### Setting the volume per atom of Mn3W2Si (P6_3/mmc) by varying the strain along [0001] under uniaxial stress

We look for the strain along [0001] under uniaxial stress that brings the volume per atom of Mn3W2Si (P6_3/mmc) to 12.16 Å³, allowing a tolerance of 0.01 Å³. The calculations use PBEsol in Quantum ESPRESSO 7.5. Since calculations could be done at -3.6, -2.4, -1.2 and 0 % only, the question must be answered among these values.

The search opens with a run at 0 %, which gives 12.30 Å³. The value so far is too high. Since stretching a crystal usually gives it more volume, the next setting to try is -2.4 %, which gives 12.16 Å³. Since this is within the tolerance of the target value, the search is complete after two runs.